Locating a prescribed Young's modulus within a set of crystals of space group I4/m

The question is which of 12 crystals of space group I4/m has a Young's modulus of 222.85 GPa, to within 7.00 GPa. Candidates are calculated one after the other with SevenNet-l3i5 in SevenNet.

The mean nearest-neighbour distance of every candidate is known from earlier calculations. The following table collects these values.

| candidate | mean nearest-neighbour distance (Å) |
|---|---|
| V4CrN5 | 1.970 |
| CoNi2Pt12 | 2.725 |
| Ba2HfPbO6 | 2.253 |
| Mg4ZnO5 | 2.120 |
| Hf5Se4 | 2.759 |
| CrNi4 | 2.474 |
| Ta4C5 | 2.191 |
| Co2NiPt12 | 2.721 |
| Pd4W | 2.718 |
| Zr4HfO10 | 2.213 |
| Zr5Se4 | 2.773 |
| Zr4CrN5 | 2.211 |

Earlier work on crystals of space group I4/m links the mean nearest-neighbour distance to the Young's modulus inversely. Where the mean nearest-neighbour distance is larger, the Young's modulus mostly falls. This guides the selection.

1. The calculation begins with Ta4C5 and yields 386.65 GPa.
2. Since the result is too high, a candidate with a larger mean nearest-neighbour distance is chosen. Hf5Se4 has a mean nearest-neighbour distance of 2.759 Å and gives 92.09 GPa.
3. Drawing a straight line through the two latest results gives a mean nearest-neighbour distance of roughly 2.507 Å. Among those left, CrNi4 lies nearest, at 2.474 Å. It yields 222.03 GPa.

This crystal meets the target of 222.85 GPa within the tolerance. Three runs were needed in total.